For SrMnO3 (P6_3/mmc), the share of Sr replaced by Ba giving a volume per atom of 12.90 Å³ (within 0.06 Å³) is determined by PBE calculations in VASP 6.6.1. The available settings are limited to 0, 25, 50, 75 and 100 %.

Starting at 100 %, the result is 13.18 Å³.

With the value of the first run too high at the extreme setting, the search can proceed in one direction only. It continues with 50 %, giving 12.67 Å³.

The last two runs, joined by a straight line, point to about 73 %. The nearest setting, 75 %, gives 12.93 Å³.

The result is within tolerance, which ends the search after three runs.

Summary of all runs in order of execution:

| share replaced (%) | volume per atom (Å³) |
|---|---|
| 100 | 13.18 |
| 50 | 12.67 |
| 75 | 12.93 |